The aim is a minimum optical phonon frequency of 207.41 cm⁻¹ for FeNi (P4/mmm), within 0.40 cm⁻¹, and the strain along [110] under uniaxial stress needed for it is determined by calculation (PBEsol, the unnamed code). Only the settings 0, +0.75, +1.5 and +2.25 % are available for the runs.

A first run was made at 0 %, giving 213.49 cm⁻¹. The first run was made at an end of the available range, and the value obtained was too high. Only settings on one side therefore remain, and +1.5 % is used next. A value of 207.67 cm⁻¹ is obtained. This agrees with the target of 207.41 cm⁻¹ within the tolerance. The search is therefore completed, after two runs.